Screening crystals that contain phosphorus for a target density

Here we look for a crystal among 12 crystals that contain phosphorus with a density of 3.5 g/cm³, within 0.1 g/cm³, calculating the density with MS2 in VASP candidate by candidate. Below is the mean atomic mass of each candidate, known beforehand.

\begin{tabular}{lrr}
\hline
candidate & structure & mean atomic mass (u) \\
\hline
TaW2MoP4 & Amm2 & 96.06 \\
GaAlP2 & P-4m2 & 39.66 \\
AlGaSbP & Pmm2 & 62.36 \\
AlInP2 & R3m & 50.94 \\
Al3GaAs2P2 & Pm & 45.31 \\
Al2Ga2AsP3 & Amm2 & 45.16 \\
Ca2SnPBr3 & P4/mmm & 67.08 \\
AlSbP2 & R3m & 52.67 \\
InP & rock salt & 72.90 \\
SrRh2P2 & I4/mmm & 71.08 \\
In2AsP & R3m & 83.88 \\
Ga4Sb2PN & R3m & 70.92 \\
\hline
\end{tabular}

Among crystals that contain phosphorus, a higher mean atomic mass has mostly gone with a higher density in earlier results. That is a useful guide for picking the next candidate.

The first crystal calculated is AlInP2. Its density is 3.7 g/cm³.

That is above the target. Next comes Al2Ga2AsP3, with a lower mean atomic mass of 45.16 u, and it gives 3.6 g/cm³.

The result falls within the tolerance, so this crystal is the answer and no more candidates need checking.